For NbRuO4 (Cmmm), we look for the biaxial strain in the (100) plane that gives a density of 6.11 g/cm³ within 0.01 g/cm³. The density is calculated with PBE, using Quantum ESPRESSO. Runs can be done at 0, +0.8, +1.6 and +2.4 %, and at no other setting.

The first setting tried is 0 %, which gives 6.24 g/cm³. The next run uses +0.8 % and gives 6.17 g/cm³. This choice follows from two facts: the value so far is too high, and stretching a crystal usually lowers its density. A straight line through the last two runs reaches the target at about +1.49 %. The nearest available setting is +1.6 %, and it gives 6.11 g/cm³. This result is within the tolerance, and the search ends after three runs.